# Finding a crystal with a chosen maximum zone-centre phonon frequency without LO shift among crystals of three elements

Our goal is a crystal with a maximum zone-centre phonon frequency without LO shift of 351 cm⁻¹, within 30 cm⁻¹, chosen from 12 crystals of three elements. The calculations use PBEsol in VASP, and we run them for one candidate at a time.

The table below lists the mean atomic mass of each candidate, which is already known:

| candidate | structure | mean atomic mass (u) |
|---|---|---|
| Zn2SeS | P6_3mc | 60.45 |
| CdCuSb | half-Heusler | 99.24 |
| Sc3InO | Pm-3m | 53.14 |
| YTiO3 | cubic perovskite | 36.95 |
| TaWSi | P3m1 | 130.96 |
| LiIn2Ru | Heusler | 84.41 |
| NaH2N | Fddd | 9.75 |
| SrCd2P2 | P-3m1 | 74.88 |
| Mg2Sc6C | Fm-3m | 36.71 |
| K3NbO8 | I-42m | 28.18 |
| In5BiSb4 | R3m | 127.01 |
| Be3CdTe4 | Cm | 81.23 |

Among crystals of three elements, a higher mean atomic mass mostly goes together with a lower maximum zone-centre phonon frequency without LO shift, as earlier results show. This gives us a useful hint for choosing the next candidate.

We start with SrCd2P2, whose maximum zone-centre phonon frequency without LO shift comes out as 257 cm⁻¹. Too low, so next comes Zn2SeS with a lower mean atomic mass of 60.45 u, giving 331 cm⁻¹. That is within the tolerance, which means we have found the crystal we wanted.